**Finding the biaxial strain in the (001) plane that gives Sr2SnPbO6 (C2/m) a chosen band gap**

I want to find the biaxial strain in the (001) plane at which Sr2SnPbO6 (C2/m) has a band gap of 0.72 eV, within 0.01 eV. For this I use optB88-vdW in SIESTA. My calculations are limited to the following settings: 0, +1.5, +3 and +4.5 %.

To start, I take +3 % and get 0.58 eV. So far the result is too low, but one point alone does not show the direction. At +1.5 % I obtain 0.66 eV. From a straight line through the two latest points I estimate about +0.4 %. So I run at 0 %, the nearest setting available, and find 0.72 eV. This is near enough to 0.72 eV, and the search is finished.